Finding the biaxial strain in the (100) plane that gives Mg2PN3 (Cmc2_1) a chosen mean nearest-neighbour distance

I tried to determine the biaxial strain in the (100) plane at which Mg2PN3 (Cmc2_1) reaches a mean nearest-neighbour distance of 1.779 Å, allowing a deviation of 0.001 Å. All runs were done with r2SCAN in VASP. I could only run the calculations at -2.4, -1.2, 0, +1.2 and +2.4 %.

I began with a run at 0 %, which gave 1.777 Å. Because stretching a crystal usually moves its atoms apart, and my value was too low, I tried +2.4 % next and obtained 1.781 Å. From a linear estimate based on the last two runs, the target should be at about +1.2 %. I ran the closest available setting, +1.2 %, and got 1.779 Å. The result is within the tolerance, which ended the search after three runs.